This search runs through 8 crystals of space group I-42d that contain nitrogen, one calculation at a time, until one has a band gap of 3.5 eV, within 0.1 eV. All calculations use PBE in the unnamed plane-wave code.

Here is the volume per atom for each candidate, as found in earlier calculations.

```
candidate  volume per atom (Å³)
GeSn2N4                  13.856
HfSi2N4                  10.632
ZrSi2N4                  10.715
MgSiN2                   10.811
Hf2GeN4                  13.018
GaInN2                   13.751
Si2PbN4                  12.056
Si2GeN4                  10.356
```

For crystals of space group I-42d that contain nitrogen, earlier results suggest a useful rule: where the volume per atom is larger, the band gap is mostly smaller. This helps decide which candidate to try.

1. Starting with Hf2GeN4, we find a band gap of 1.7 eV.
2. This is too low, so the next candidate should have a smaller volume per atom: MgSiN2, with 10.811 Å³. It gives 3.5 eV.

The target of 3.5 eV has now been reached closely enough, and this crystal ends the search after two runs.